## On locating a prescribed density among crystals that contain germanium

Among 11 crystals that contain germanium, a crystal is sought whose density is 5.382 g/cm³, to within 0.100 g/cm³. For this purpose the density is calculated candidate by candidate with PBEsol+SOC using VASP 6.6.1. The mean atomic mass of each candidate is already known and is listed in the table below.

| candidate | structure | mean atomic mass (u) |
|---|---|---|
| Ge3Sn | P3m1 | 84.1 |
| GeTe | rock salt | 100.1 |
| Ge3Pb | P-4m2 | 106.3 |
| SiGe | zinc blende | 50.4 |
| GeSn | zinc blende | 95.7 |
| Ge3Sn | P-3m1 | 84.1 |
| GeSn | I-4m2 | 95.7 |
| SiGe | P-6m2 | 50.4 |
| TiGe | zinc blende | 60.2 |
| SiGe3 | P-4m2 | 61.5 |
| PtGe | NiAs type | 133.9 |

The selection makes use of the observation, from earlier results for crystals that contain germanium, that a higher mean atomic mass is mostly accompanied by a higher density. A value of 3.896 g/cm³ results for SiGe (P-6m2), the first candidate. Since the value falls short of the target, a candidate with a higher mean atomic mass is chosen, namely TiGe (60.2 u). The calculation yields 4.167 g/cm³. From a straight line through the two most recent results, a mean atomic mass of about 104.1 u is expected to meet the target. The next candidate is Ge3Pb, whose mean atomic mass of 106.3 u comes closest, and the result is 6.442 g/cm³. The value is too high. The next candidate is therefore GeSn (zinc blende), whose mean atomic mass is lower, at 95.7 u, and for which 5.513 g/cm³ is obtained. Since the value exceeds the target, a candidate with a lower mean atomic mass is chosen, namely Ge3Sn (P3m1) (84.1 u). The calculation yields 5.389 g/cm³. This crystal is therefore the one that was sought, and the search ends.